Choosing among point defects in crystals that contain indium by maximum gap near the Fermi level

This example searches among 14 point defects in crystals that contain indium. The goal is a maximum gap near the Fermi level of 0.693 eV, within 0.020 eV. Each run calculates one candidate with PBE+D3(BJ) in the unnamed plane-wave code. Start with what is known. Earlier calculations give the following changes in volume per atom for the candidates.

| candidate | crystal structure | defect | change in volume (%) |
|---|---|---|---|
| Ga2In2TeSe3 | Cm | Br-doped, +1% biaxial strain in the (100) plane, cell of 32 atoms | 0.44 |
| In4Se3S | P3m1 | I-doped, cell of 32 atoms | 1.85 |
| Ga3InSe3S | P3m1 | Sn-doped, cell of 32 atoms | 0.51 |
| Ga3InTe2Se2 | P3m1 | Al-doped, cell of 32 atoms | −0.97 |
| Ga3InSe4 | P3m1 | Zn-doped, cell of 32 atoms | −1.98 |
| GaIn2Se3 | P1 | Sn-doped, cell of 36 atoms | 1.38 |
| GaIn3Te2Se2 | P3m1 | Cl-doped, cell of 32 atoms | 0.61 |
| Ga3InTeSe3 | P3m1 | Al-doped, cell of 32 atoms | −0.03 |
| GaInS2 | R3m | Cd-doped, cell of 28 atoms | −0.99 |
| GaInTeSe | Cm | Bi-doped, cell of 32 atoms | −0.40 |
| In2TeSe | P1 | S-doped, cell of 32 atoms | −0.60 |
| Ga3In3Te4Se2 | Cm | Br-doped, cell of 36 atoms | −0.88 |
| GaIn3Se3S | P3m1 | Sb-doped, −3% biaxial strain in the (0001) plane, cell of 32 atoms | 0.29 |
| Ga3InSe2S2 | P3m1 | Al-doped, cell of 32 atoms | −1.24 |

To choose, we look at earlier results for point defects in crystals that contain indium. There, a smaller maximum gap near the Fermi level mostly goes with a larger change in volume per atom.

1. We start with Br-doped Ga3In3Te4Se2. The result is 0.426 eV.
2. The value falls short of the target. Next is Al-doped Ga3InSe2S2, with a smaller change in volume per atom, namely −1.24 %. The calculation gives 1.070 eV.
3. By a linear estimate, the target needs a change in volume per atom of about −1.03 %. The nearest crystal left is Cd-doped GaInS2, with −0.99 %. Its value is 0.705 eV.

This matches the target of 0.693 eV, so this crystal is the answer.